Screening crystals of three elements for a given minimum direct gap

Using WC in Elk, we calculate the minimum direct gap of 13 crystals of three elements one by one until a value of 3.21 eV, within 0.10 eV, is found. The geometries entering these calculations had been relaxed with HSE06. The candidates and their known mean atomic mass are as follows.

| candidate | structure | mean atomic mass (u) |
|---|---|---|
| Mg6SeS5 | P-62m | 32 |
| MgSiAs2 | I-42d | 51 |
| Bi2SeO2 | I4/mmm | 106 |
| Cd6SeS5 | P-62m | 76 |
| Mg3AsN | Pm-3m | 32 |
| InAlSb2 | P3m1 | 96 |
| AlInAs2 | P3m1 | 73 |
| ScAgO2 | R-3m | 46 |
| Mg3PN | Pm-3m | 24 |
| ScAuO2 | R-3m | 68 |
| CuScO2 | R-3m | 35 |
| BaSnO3 | cubic perovskite | 61 |
| Mg3SbN | Pm-3m | 42 |

For crystals of three elements, earlier results indicate that the minimum direct gap is mostly smaller where the mean atomic mass is higher. This trend guides the search.

The first candidate is ScAgO2, with a calculated minimum direct gap of 2.76 eV.

The value is too low. We therefore turn to Mg6SeS5, whose mean atomic mass is lower at 32 u, and obtain 3.18 eV.

With a result matching 3.21 eV, this crystal is the one sought, identified after two runs.